Reaching a target maximum zone-centre phonon frequency without LO shift in InCuO2 (R-3m) by adjusting the biaxial strain in the (10-10) plane

We want to find the biaxial strain in the (10-10) plane at which InCuO2 (R-3m) has a maximum zone-centre phonon frequency without LO shift of 640.2 cm⁻¹, give or take 2.0 cm⁻¹. To find it, we run PET-OMat-S calculations in UPET. The available settings are limited to -1, -0.5, 0, +0.5 and +1 %.

Our first try is at 0 %, which gives 626.2 cm⁻¹. Since the value is too low and one run shows no direction, we add a run at -1 %. It comes out at 644.6 cm⁻¹. The results at -1 % and 0 % enclose the target, so -0.5 % comes next. It yields 635.3 cm⁻¹. The target of 640.2 cm⁻¹ sits between the results for -1 % and -0.5 %, two neighbouring settings, but neither comes within the tolerance. The search therefore ends with no setting found. The closer result belongs to -1 % at 644.6 cm⁻¹, and a straight line between the two gives about -0.76 % as the point where the target would be met.